Calculations with PET-OMat-S in UPET were used to locate the strain along [1-100] under uniaxial stress at which the uniaxial stress of FeCoSi4 (R-3m) came to −1.871 GPa, within 0.400 GPa. Only the settings -2.4, -1.2, +1.2 and +2.4 % were available for the calculations.

The first run, at +1.2 %, gave 1.558 GPa. The value obtained so far was too high. Since more stretching needs more tensile stress, the search moved to −2.4 %, which gave −4.115 GPa. A straight line through the last two runs reached the target at about −1.0 %. The nearest available setting, −1.2 %, gave −2.052 GPa. The result was accordingly accepted as matching the target of −1.871 GPa, and the search was stopped.